# The formation energy of crystals of space group C2/m: a screening study

The task is to find, among 11 crystals of space group C2/m, a crystal with a formation energy of -0.8940 eV/atom, within 0.0800 eV/atom. Candidates are calculated one at a time with r2SCAN in GPAW. The table lists the mean nearest-neighbour distance of the candidates, as obtained in earlier calculations.

\begin{tabular}{lr}
\hline
candidate & mean nearest-neighbour distance (Å) \\
\hline
HfTaC2 & 2.25 \\
Ta2S5 & 2.29 \\
Sn6Te2Se3S & 2.99 \\
SiGePb2O8 & 1.88 \\
Cs8TeSeS2 & 3.58 \\
Ti4Pb2O9F2 & 1.99 \\
Ge6TeSe5 & 2.66 \\
Zr2W3Si4 & 2.61 \\
Hf6CN5 & 2.25 \\
Al2Sn2O7 & 1.81 \\
Sc2Al2InN5 & 2.12 \\
\hline
\end{tabular}

As a guide, earlier data on crystals of space group C2/m show that the formation energy is mostly higher for those whose mean nearest-neighbour distance is larger.

The search starts with Al2Sn2O7, which gives -2.1788 eV/atom.

With the result too low, the search turns to a larger mean nearest-neighbour distance. Zr2W3Si4, with 2.61 Å, gives -0.0093 eV/atom.

A linear estimate based on the last two results points to a mean nearest-neighbour distance of about 2.28 Å, and Ta2S5, the nearest remaining candidate at 2.29 Å, yields -0.8515 eV/atom.

The target of -0.8940 eV/atom is met by Ta2S5, at -0.8515 eV/atom. The search took three runs.